In this example we search for a value of the biaxial strain in the (0001) plane. At that value, the band gap of MnGeO3 (R-3) should be 0.938 eV, give or take 0.020 eV. We use PBE in CP2K for every run. Keep in mind how the structures were prepared. They were relaxed earlier with PBEsol. Only the following settings can be chosen for a run: 0, +0.8, +1.6 and +2.4 %.

Our starting point is 0 %. There the calculation gives 1.140 eV. The first run sat at one end of the range of settings, and its result came out too high. That leaves settings on one side only. The next run, at +0.8 %, gives 1.042 eV.

Let us use a straight line through the last two results. It suggests about +1.65 %. The closest setting we can run is +1.6 %. The result there is 0.939 eV. We have hit the target within the tolerance. The search is over.